Calculations with HSE06 in the unnamed code are used to search 9 crystals of space group Pmmm for one whose Debye temperature comes to 640.5 K, allowing a deviation of 10.0 K, with one candidate calculated at a time. For all candidates the mean atomic mass is known in advance, as the following table shows.

| candidate | mean atomic mass (u) |
|---|---|
| NiCuPd4Sn2 | 98.17 |
| VPdPt | 117.48 |
| Ta3MoC4 | 85.86 |
| VNi4Mo | 63.61 |
| NiCuPdSb | 87.60 |
| NiCuPdSn | 86.84 |
| AlNiCuIr | 85.36 |
| HfTa3C4 | 96.17 |
| ZrTa3C4 | 85.26 |

Among crystals of space group Pmmm, a higher mean atomic mass has mostly gone together with a lower Debye temperature in earlier results, which provides a guide for the search.

The search begins with VPdPt, whose Debye temperature comes out as 368.1 K. This falls short of the target, and the search therefore turns to a crystal with a lower mean atomic mass, namely NiCuPdSb (87.60 u). Its result is 281.4 K. Contrary to what the rule of thumb suggests, the value for NiCuPdSb lies further from the target, and the mean atomic mass clearly does not account for everything. The search proceeds nonetheless. Because the value is below the target, ZrTa3C4 is tried next, since its mean atomic mass of 85.26 u is lower. It returns 634.6 K. It follows that this is the crystal being looked for, found after three runs.